### Tuning the isotopically pure lattice thermal conductivity at 300 K of GeC (wurtzite) by pressure

Calculations (PET-OMAD-S+D3(BJ), UPET) are used to find at which pressure the isotopically pure lattice thermal conductivity at 300 K of GeC (wurtzite) equals 936.6 W/(m K), to within 4.0 W/(m K). Only the settings 0, 1.5, 3 and 4.5 GPa are available for calculation.

Run 1, at 4.5 GPa: 989.1 W/(m K). With the first value too high and the first setting already at the edge of the range, all remaining candidates lie on one side. The run at 1.5 GPa followed, giving 937.3 W/(m K). This meets the target of 936.6 W/(m K) within the tolerance. No further runs were made.